## Selecting from crystals of four elements by volume per atom

The task is to find, among 9 crystals of four elements, one whose volume per atom is 18.72 Å³ to within 0.70 Å³. Each candidate is calculated in turn with r2SCAN in the unnamed code. For every candidate we already know the mean atomic mass, as the following table shows.

```
candidate            mean atomic mass (u)
GeSn2Te2Se2 (C2/m)                 103.31
Ba2RuBO6 (Fm-3m)                    48.25
AlB3As2P2 (Fmm2)                    33.90
MgSnAsP (R3m)                       62.23
YNbInC (P6_3mc)                     77.16
Cd2SiSnO6 (R3)                      46.76
PdIr3Si3Ge (Pm)                    105.00
La2NiSiTe6 (P4/mmm)                113.02
SrTi2PbO6 (P4mm)                    48.65
```

Earlier results for crystals of four elements suggest a trend: a higher mean atomic mass usually comes with a larger volume per atom. The choice of candidates follows this trend.

We start with SrTi2PbO6. Its volume per atom is 12.19 Å³.

The result is below the target, so the next candidate should have a higher mean atomic mass. We take YNbInC, whose mean atomic mass is 77.16 u, and get 18.62 Å³.

So this crystal fits the target within the tolerance, and we stop here.